This section seeks the pressure for which GaInSb2 (P3m1) attains a density of 6.074 g/cm³, allowing a deviation of 0.030 g/cm³. The density is calculated with r2SCAN+D3(BJ) using GPAW 26.7.0. Runs were possible at 0, 1.5, 3, 4.5 and 6 GPa only, and the discussion below is confined to these settings.

At 0 GPa, the initial calculation yields a value of 5.682 g/cm³. At 1.5 GPa, the calculation gives 5.844 g/cm³. This setting was selected because the preceding value was too low and because pressure raises the density. The straight line defined by the last two results crosses the target at roughly 3.6 GPa. The run at 3 GPa, the nearest setting, gives 5.995 g/cm³. The previous step brought the value closer to the target without reaching it. Continuing in the same direction, a run at 6 GPa yields 6.258 g/cm³. From the last two runs, a linear estimate gives about 3.9 GPa. Of the available settings, 4.5 GPa lies closest, and it yields 6.131 g/cm³. A linear interpolation between the results for 3 GPa and 4.5 GPa suggests that the target of 6.074 g/cm³ would be reached at approximately 3.9 GPa. These two settings are neighbours, however, and neither yields a result within the tolerance, so the search ends without a match. The closer of them is 4.5 GPa, with 6.131 g/cm³.